Our goal is a Debye temperature of 192 K, within 5 K, and the candidates are 11 crystals that contain antimony. Each is calculated separately with MACE-MPA-0 using MACE.

For each candidate, the mean atomic mass is known in advance, as shown in the following table.

| candidate | structure | mean atomic mass (u) |
|---|---|---|
| AlGa2Sb2As | Cm | 80.8 |
| PdPtBiSb | P3m1 | 158.1 |
| Mg4InSb | R-3m | 55.6 |
| AlGa2Sb3 | P3m1 | 88.6 |
| GaIn3Sb4 | R3m | 112.7 |
| AlGa2In2Sb2As3 | Cm | 86.4 |
| K2TaSbO6 | Fm-3m | 47.7 |
| InSb | wurtzite | 118.3 |
| AlIn2AuSb4 | P-4m2 | 117.6 |
| AlInSbP | Pmm2 | 73.6 |
| SnSbO4 | I-4m2 | 50.7 |

For crystals that contain antimony, earlier results suggest that the mean atomic mass and the Debye temperature tend to move in opposite directions: a higher mean atomic mass mostly comes with a lower Debye temperature. This guides the choice of candidates. Taking Mg4InSb first, we obtain 229 K. Being above the target, the result points toward a higher mean atomic mass, so we calculate AlInSbP (73.6 u) and find 267 K. Contrary to the rule of thumb, AlInSbP takes us further from the target. The mean atomic mass evidently does not decide everything, and we carry on. Since the value lies above the target, we turn to a crystal with a higher mean atomic mass, namely AlGa2In2Sb2As3 with 86.4 u, and obtain 240 K. A linear estimate from the last two results places the target at a mean atomic mass of roughly 109.2 u. Among those left, GaIn3Sb4, with 112.7 u, is nearest, and its result is 190 K. This is within the tolerance around the target of 192 K, so the crystal sought has been found.